**Finding the pressure that gives Ag3SbS3 (R3c) a chosen band gap**

Target: a band gap of 0.719 eV for Ag3SbS3 (R3c), within 0.010 eV. The setting to vary is the pressure. All runs use PW91 in VASP 6.6.1. Before these calculations, the structures had been relaxed with PBE. Only 0, 0.5, 1, 1.5 and 2 GPa can be used. Other settings are not available for runs.

The opening run uses 0.5 GPa. It yields 0.864 eV. Too high so far. To find the direction, the next run is at 0 GPa. The result is 0.949 eV.

A linear estimate from the last two runs points to about 1.35 GPa. The closest setting that can be used is 1.5 GPa. The result there is 0.717 eV. That is close enough to 0.719 eV. No further runs are needed.